At which strain along [100] under uniaxial stress does the volume per atom of Cu2SiS3 (Cmc2_1) come to 17.916 Å³? The tolerance is 0.010 Å³. Runs are done with SevenNet-l3i5 in SevenNet. The choice is limited to -2, -1, 0, +1 and +2 %. Runs at other settings are not possible.

The search starts at 0 %, which gives 17.795 Å³. The value so far is too low. It is known that stretching a crystal usually gives it more volume. So the next setting is +1 %. It gives 17.857 Å³.

The last two points on a straight line give about +2.0 % for the target. The run goes to +2 %, the nearest option, and gives 17.921 Å³. This lies within the tolerance. The search ends.